Screening films with (11-20) faces that contain selenium for a target electron affinity

Candidates from 12 films with (11-20) faces that contain selenium are calculated one by one with PBEsol in VASP 6.6.1 until one has an electron affinity of 3.668 eV within 0.030 eV. Earlier calculations give the following values of band gap for the candidates.

| candidate | crystal structure | film | band gap (eV) |
|---|---|---|---|
| In4CdP4Se(11-20) | R3m | 4.2 Å | 1.734 |
| ZnHgSe2(11-20) | R3m | 4.1 Å | 1.659 |
| SnPb4Se5(11-20) | R-3m | 8.6 Å | 0.777 |
| ZnSnTeSe(11-20) | R3m | 6.1 Å | 0.205 |
| Ge2TeSe(11-20) | R3m | 4.0 Å | 0.561 |
| Cd2TeSe(11-20) | R3m | 4.5 Å | 1.926 |
| Ge2SnTe2Se(11-20) | P3m1 | 8.3 Å | 0.582 |
| ZnCd3Se2S2(11-20) | R3m | 10.3 Å | 1.482 |
| ZnCdTeSe(11-20) | P3m1 | 8.5 Å | 1.571 |
| MgZnSeS(11-20) | P3m1 | 7.9 Å | 2.621 |
| NaSbTeSe(11-20) | R3m | 8.4 Å | 0.985 |
| MgPbSeS(11-20) | P-6m2 | 3.9 Å | 2.037 |

Since earlier results for films with (11-20) faces that contain selenium show that a larger band gap mostly goes with a smaller electron affinity, the choice follows this trend.

First, Ge2TeSe(11-20) is calculated, giving 4.044 eV.

Too high. The next candidate has a larger band gap: ZnCd3Se2S2(11-20), at 1.482 eV, gives 4.320 eV.

Contrary to the rule of thumb, the result moved away from the target with ZnCd3Se2S2(11-20). Factors other than the band gap play a role, and we go on. Being too high, the result calls for a larger band gap. MgZnSeS(11-20), with 2.621 eV, gives 3.532 eV.

Since the result is too low, we turn to a smaller band gap and take MgPbSeS(11-20) (2.037 eV). It gives 3.382 eV.

The result for MgPbSeS(11-20) moved away from the target, against the rule of thumb, so the band gap is not all that counts. The search continues. A smaller band gap should raise the result, so ZnCdTeSe(11-20) (1.571 eV) is calculated next, giving 3.898 eV.

A straight line through the last two results puts the target at a band gap of about 1.779 eV. Of those left, In4CdP4Se(11-20) (1.734 eV) comes nearest and gives 3.683 eV.

The search therefore ends here, with this crystal as the one sought.